Search over strain along [11-20] under uniaxial stress for a target transverse strain of BN (P6_3/mmc)

At which strain along [11-20] under uniaxial stress does the transverse strain of BN (P6_3/mmc) reach -0.131 %, within 0.010 %? Calculations with rev-vdW-DF2 in Quantum ESPRESSO 7.5 are used to find it. No settings other than -2.4, -1.2, +1.2 and +2.4 % can be run.

The first run, at -1.2 %, gives 0.087 %. The current value is too high. Since a crystal that is stretched in one direction usually shrinks across it, the next run uses +1.2 %, which gives -0.106 %. The last step went in the right direction but not far enough. The next run, at +2.4 %, goes further and gives -0.174 %. Between the neighbouring settings +1.2 % and +2.4 % the result passes through -0.131 %, yet neither is within tolerance. The nearer of the two is +1.2 %, giving -0.106 %. The linear estimate for the target is about +1.6 %.